# Searching films with (11-20) faces for a wanted surface energy

Which of 9 films with (11-20) faces has a surface energy of 2.3 J/m², within 0.1 J/m²? We calculate the surface energy with PET-OMat-S in UPET, one candidate at a time.

Earlier calculations provide the following values of the mean nearest-neighbour distance for the candidates.

| candidate | crystal structure | film | mean nearest-neighbour distance (Å) |
|---|---|---|---|
| FeCo(11-20) | WC type | 4.8 Å | 2.3310 |
| Ni2AsP(11-20) | P-6m2 | 8.7 Å | 2.2888 |
| Ga3As2P(11-20) | P3m1 | 7.9 Å | 2.4151 |
| AgBiAsI(11-20) | R3m | 6.2 Å | 2.7442 |
| Ni2Ru2SiGe(11-20) | P3m1 | 6.2 Å | 2.4275 |
| LuF3(11-20) | P-3m1 | 5.8 Å | 2.1322 |
| Pb3SeS2(11-20) | P-3m1 | 8.4 Å | 2.7833 |
| Sc2AlInN4(11-20) | R-3m | 7.9 Å | 2.0833 |
| YScAlN3(11-20) | P3m1 | 4.8 Å | 2.0525 |

Earlier results for films with (11-20) faces show that those with a larger mean nearest-neighbour distance mostly have a lower surface energy, and this guides the choice of the next candidate.

Starting with Ni2Ru2SiGe(11-20), we find a surface energy of 1.6 J/m². The value falls short, so the search moves to a smaller mean nearest-neighbour distance. Ni2AsP(11-20), at 2.2888 Å, returns 1.0 J/m². The value for Ni2AsP(11-20) moves the wrong way. Clearly the mean nearest-neighbour distance is not all that counts. Since the value is too low, we choose YScAlN3(11-20), with a smaller mean nearest-neighbour distance of 2.0525 Å. The calculation gives 2.2 J/m². This value meets the target of 2.3 J/m², so the search has found its crystal.